Which of 9 crystals of space group Amm2 has a density of 6.840 g/cm³, within 0.100 g/cm³? The density is calculated for one candidate at a time with LDA in CP2K.

The candidates and their known mean atomic masses are as follows.

| candidate | mean atomic mass (u) |
|---|---|
| ZrSnPb2O6 | 72 |
| ZrTi3N4O2 | 32 |
| Ga4SbAs3 | 78 |
| KScSn2O6 | 42 |
| GaB5Sb2N4 | 35 |
| GaB5P2N4 | 20 |
| GaB5As2N4 | 27 |
| CuSn3O4 | 60 |
| Al4SbAs3 | 57 |

Previous work on crystals of space group Amm2 shows that their mean atomic masses and densities mostly increase together, which guides the selection.

Starting with GaB5P2N4, we obtain a density of 2.829 g/cm³. Since the value falls short of the target, ZrSnPb2O6 follows, with a higher mean atomic mass of 72 u. It yields 8.784 g/cm³. A straight line through the last two results puts the target at a mean atomic mass of about 55 u. Of the remaining candidates, Al4SbAs3 comes nearest, with 57 u, and it gives 3.967 g/cm³. Based on a straight line through the last two values, the target lies at a mean atomic mass of approximately 66 u. The closest candidate not yet calculated is CuSn3O4, at 60 u, and its result is 6.112 g/cm³. No crystal meeting the condition was found in four runs. Taken together with the guiding rule, the results narrow the wanted mean atomic mass to the interval between 60 u and 72 u. The untried candidates all lie outside it, so the search ends. The closest value obtained was 6.112 g/cm³, for CuSn3O4.